Task: among 9 crystals that contain gallium, find one whose formation energy is −0.193 eV/atom, within 0.010 eV/atom. The formation energy comes from WC calculations in SIESTA, done one at a time. The table below gives the mean atomic mass of each candidate, known in advance.

| candidate | mean atomic mass (u) |
|---|---|
| GaGeBiSe4 (I-4m2) | 95.3 |
| AlGaAg2Te4 (I-4) | 102.9 |
| Ga6AsP5 (C222) | 54.0 |
| GaIn3Sb4 (P-43m) | 112.7 |
| Ga2SbP (P3m1) | 73.0 |
| Ga5Sb4As (R3m) | 91.1 |
| ScGaBi2O6 (R3) | 62.9 |
| Al2GaSbP2 (P3m1) | 51.2 |
| GaIn3As3N (Pmm2) | 81.6 |

For crystals that contain gallium, earlier results show that the formation energy is mostly higher where the mean atomic mass is higher. This helps in choosing which candidate to try.

The search starts with Ga6AsP5, which gives −0.382 eV/atom.

The value lies below the target, so the next candidate needs a higher mean atomic mass. ScGaBi2O6, with 62.9 u, gives −2.015 eV/atom.

For ScGaBi2O6 the value went the wrong way, contrary to the rule of thumb. The mean atomic mass alone does not decide the outcome, and the search continues. Since the value is too low, GaIn3Sb4 is chosen next for its higher mean atomic mass, 112.7 u. It gives −0.079 eV/atom.

A linear estimate through the last two points gives a mean atomic mass of about 109.8 u. The nearest candidate still untried is AlGaAg2Te4, at 102.9 u, and it gives −0.200 eV/atom.

This is the crystal the search was aiming for.